Here the question is which of 11 films with (110) faces gives an ionisation energy of 5.009 eV. A deviation of 0.090 eV is allowed. The ionisation energy is calculated candidate by candidate, using HSE06 in VASP. Before these calculations, the structures were relaxed. The method for that step was PBE.

The table below shows the band gap for each candidate. These values come from earlier calculations.

\begin{tabular}{lrrr}
\hline
candidate & crystal structure & film & band gap (eV) \\
\hline
RbKAu2(110) & Heusler & 14.5 Å & 0.657 \\
YSc2GaN4(110) & – & 10 Å, Ga at the surface & 0.933 \\
In2Ge2O7(110) & C2/m & 16.0 Å & 3.132 \\
In2AsP(110) & – & 8 Å, As at the surface & 1.739 \\
CaSe(110) & rock salt & 10.5 Å & 2.598 \\
Ga2Ag2TeS3(110) & – & 8 Å, Te at the surface & 2.617 \\
ZnSe2(110) & Pa-3 & 6.7 Å & 1.645 \\
Si(110) & diamond & 13.6 Å, H-capped & 1.580 \\
BAs(110) & zinc blende & 20.4 Å & 1.038 \\
TiC(110) & zinc blende & 11.7 Å & 0.815 \\
ZnSnSb2(110) & I-42d & 6.8 Å & 0.326 \\
\hline
\end{tabular}

Earlier results cover films with (110) faces. In them, the ionisation energy is mostly higher where the band gap is larger. This helps decide which candidate to try.

1. In2Ge2O7(110) is calculated first. The result is 8.590 eV.
2. The result is above the target. A crystal with a smaller band gap is needed. RbKAu2(110) has a band gap of 0.657 eV, and it gives 3.449 eV.
3. Draw a straight line through the last two results. It reaches the target near a band gap of 1.408 eV. The closest remaining candidate is Si(110), with 1.580 eV. Its result is 5.072 eV.

This crystal meets the target of 5.009 eV. The search is complete.